Here the task is to pick, out of 11 crystals that contain oxygen, one whose minimum direct gap is 3.04 eV, within 0.10 eV. Each candidate is run separately with PBE in CP2K. Earlier calculations give the formation energy of every candidate, listed below.

```
candidate          formation energy (eV/atom)
Ca2In2O5 (Ima2)                         -2.07
ZrHf3O8 (C2/m)                          -3.55
Sr2NbBiO6 (I4/m)                        -2.42
Hf2SiGeO8 (C2)                          -2.75
GaIn3O6 (R-3)                           -1.54
TiC2O6 (C2)                             -1.54
Zr2HfSiO8 (I-4m2)                       -3.18
LuScAl2O6 (I-42m)                       -3.13
Mg3Zn2O5 (Immm)                         -2.12
BaZrSi3O9 (P-6c2)                       -3.00
Y2ZrHgO6 (P2_1/c)                       -2.77
```

For crystals that contain oxygen, earlier results suggest that a higher formation energy usually comes with a smaller minimum direct gap, so the choice follows that trend. I began with Mg3Zn2O5 and got a minimum direct gap of 2.77 eV. With the last result too low, Sr2NbBiO6 follows (formation energy -2.42 eV/atom, which is lower), and it gives 2.18 eV. Here Sr2NbBiO6 breaks the rule of thumb, moving away from the target, so more than formation energy matters. With the last result too low, Y2ZrHgO6 follows (formation energy -2.77 eV/atom, which is lower), and it gives 2.40 eV. To bring the value up, LuScAl2O6 is next, as its formation energy is lower (-3.13 eV/atom). The result is 3.01 eV. This crystal matches 3.04 eV within tolerance, which ends the search.